In this example, the question is at which strain along [100] under uniaxial stress the density of Sr3LaTaAl3O12 (Amm2) reaches 6.270 g/cm³, within 0.005 g/cm³. To answer it, we run calculations with PBEsol in VASP 6.6.1. You cannot pick any value you like here. Runs are possible at -1.6, -0.8, 0, +0.8 and +1.6 %, and at no other settings.

As a first run, we take 0 %. This gives 6.224 g/cm³. So far the value is too low. Since stretching a crystal usually lowers its density, the next setting should lie on the side this points to, so we try -0.8 %. It gives 6.247 g/cm³. From the last two runs, a linear estimate puts the target at roughly -1.60 %. We take -1.6 %, the nearest available setting, and obtain 6.269 g/cm³. Here the result matches the target of 6.270 g/cm³ within the tolerance, and the search ends.